## Picking from aluminium-doped crystals that contain oxygen by change in volume per atom

I look for a change in volume per atom of -2.354 %, within 0.200 %, among 13 aluminium-doped crystals that contain oxygen. The calculations are done with PET-OMat-S in UPET, one crystal at a time.

Here is the distance to the site's neighbours of each candidate, as found in earlier calculations.

<table>
<tr><th>candidate</th><th>crystal structure</th><th>defect</th><th>mean distance to neighbours (Å)</th></tr>
<tr><td>MgZnCdO3</td><td>Cm</td><td>Al-doped, cell of 36 atoms</td><td>1.81</td></tr>
<tr><td>MgZn2CdO4</td><td>Pm</td><td>Al-doped, cell of 32 atoms</td><td>1.81</td></tr>
<tr><td>SnSiO4</td><td>Cmmm</td><td>Al-doped, +1.5% biaxial strain in the (001) plane, cell of 24 atoms</td><td>1.95</td></tr>
<tr><td>HfSn3O8</td><td>Cmmm</td><td>Al-doped, cell of 24 atoms</td><td>1.97</td></tr>
<tr><td>TiVO4</td><td>Cmmm</td><td>Al-doped, cell of 24 atoms</td><td>1.93</td></tr>
<tr><td>MgZnCd2O4</td><td>P3m1</td><td>Al-doped, cell of 32 atoms</td><td>1.81</td></tr>
<tr><td>LiTi2InO6</td><td>R3</td><td>Al-doped, cell of 40 atoms</td><td>1.99</td></tr>
<tr><td>Mg2SiO4</td><td>spinel</td><td>Al-doped, cell of 56 atoms</td><td>1.97</td></tr>
<tr><td>WSnO5</td><td>C2</td><td>Al-doped, cell of 28 atoms</td><td>1.96</td></tr>
<tr><td>SiO2</td><td>P1</td><td>Al-doped, cell of 48 atoms</td><td>1.76</td></tr>
<tr><td>MgZn2O3</td><td>Cm</td><td>Al-doped, cell of 36 atoms</td><td>1.81</td></tr>
<tr><td>MgZnGeSnO6</td><td>R3</td><td>Al-doped, cell of 40 atoms</td><td>1.87</td></tr>
<tr><td>Th2SiGeO8</td><td>I-4m2</td><td>Al-doped, cell of 48 atoms</td><td>1.79</td></tr>
</table>

Earlier results for aluminium-doped crystals that contain oxygen show that those with a larger distance to the site's neighbours mostly have a smaller change in volume per atom. I use this to guide my choice.

For Al-doped MgZn2O3, the first candidate, I find -0.094 %. Too high, then. I move to Al-doped TiVO4, whose distance to the site's neighbours is larger at 1.93 Å, and get -2.289 %. That is within the tolerance, so this is the crystal I was looking for.